Here we look for a share of I replaced by Br that brings the formation energy of CsRbSnI6 (F-43m) to -1.10 eV/atom. The tolerance is 0.01 eV/atom. The runs use PBEsol in VASP 6.6.1. Only a fixed set of settings can be run: 0, 33.3, 66.7, 83.3 and 100 %.

First run: at 66.7 %, we get -1.28 eV/atom.

This is below the target. One point alone shows no direction, so we add a run at 83.3 %. It gives -1.33 eV/atom.

A straight line through the last two points meets the target at roughly 7 %. So we try 0 % next. The result is -1.10 eV/atom.

That falls within the tolerance. We are done after three runs.